**Screening crystals of space group P-43m that contain selenium by lattice parameter a**

Which of 11 crystals of space group P-43m that contain selenium has a lattice parameter a of 6.0661 Å, to within 0.0500 Å? We calculate the lattice parameter a one candidate at a time with PBEsol in the unnamed code. Each candidate's mean atomic mass is available in advance, as listed below.

```
candidate,mean atomic mass (u)
Zn3CdSe4,78.1
Be4SeS3,26.4
MgCd3Se4,84.7
ZnCd3Se4,89.8
ZnBe3Se4,51.0
Zn3BeSe4,65.1
Cd4SeS3,78.1
Cu4SeO,58.2
Hg4Te3Se,158.0
Cu3AsSe4,72.7
Hg4TeSe3,145.9
```

Earlier work on crystals of space group P-43m that contain selenium shows that their lattice parameters a mostly grow with their mean atomic masses, so the mean atomic mass of a candidate is a fair guide to its lattice parameter a. The first candidate is Hg4TeSe3, and its lattice parameter a comes out as 6.2302 Å. Too high, so we pick a lower mean atomic mass. For MgCd3Se4, with 84.7 u, we get 6.0449 Å. So this is the crystal that matches the target of 6.0661 Å, and the search ends.